### Screening crystals of space group P-42m that contain phosphorus by formation energy

We want a crystal with a formation energy of -0.508 eV/atom, to within 0.020 eV/atom, from a list of 9 crystals of space group P-42m that contain phosphorus. The calculations, with PBEsol in GPAW 26.7.0, go one candidate at a time.

To guide the choice, the table below gives the mean atomic mass of each candidate, which is known in advance.

```
candidate	mean atomic mass (u)
In4AsP2N	76
Al2GaInP4	45
SrLiAl2InP4	43
SrLiAlIn2P4	53
Mg2CdCu3P4	48
MgCd2Cu3P4	56
Zn5CdP4	56
Mg3Cd3P4	53
In4AsPN2	74
```

For crystals of space group P-42m that contain phosphorus, earlier results suggest a useful rule: where the mean atomic mass is higher, the formation energy is mostly higher too. This helps decide which candidate to try. Starting with In4AsP2N, we find a formation energy of -0.052 eV/atom. The last result lies above the target, which calls for a lower mean atomic mass. The candidate SrLiAlIn2P4, at 53 u, yields -0.456 eV/atom. Following a straight line through the latest pair of results gives a mean atomic mass of about 50 u. At 48 u, Mg2CdCu3P4 is the closest candidate left, and it gives -0.098 eV/atom. With Mg2CdCu3P4, the value went the wrong way despite the rule of thumb. Clearly the mean atomic mass is not the only factor, and the search continues. To bring the value down toward the target, we take SrLiAl2InP4, with a lower mean atomic mass of 43 u. Its result is -0.499 eV/atom. The value now falls within the accepted range around the target, so this is the crystal the search was after.